Finding the strain along [100] under uniaxial stress at which Sc2AlN3 (C2/m) has a given minimum direct gap

Exercise: at which strain along [100] under uniaxial stress does the minimum direct gap of Sc2AlN3 (C2/m) reach 0.938 eV, within 0.003 eV? We answer this with calculations using WC in FLEUR. The crystal structures were relaxed beforehand with PBEsol. The runs can be done at -4.5, -3, -1.5 and 0 %. No other settings are possible.

The first run is at -1.5 %. It gives 0.872 eV.

The value falls short of the target. A second point is needed to see the trend. At -3 % we get 0.938 eV. This meets the target of 0.938 eV within the tolerance. The search took two runs.